**Locating the biaxial strain in the (010) plane at which CaH2 (Pnma) attains a target band gap**

Objective: the biaxial strain in the (010) plane at which CaH2 (Pnma) has a band gap of 2.963 eV, to within 0.006 eV. Method: PBE+D3(BJ) as implemented in ABINIT. Crystal structures were relaxed beforehand with PBE. Calculations are available only at the following settings: -2.4, -1.6, -0.8 and 0 %.

The search starts at 0 %, giving 2.984 eV. An extreme setting was tried first. Its result was too high, which leaves only the settings on one side of it. Of these, -0.8 % is run next and gives 2.959 eV. As this is within tolerance of the target value, no further runs are needed.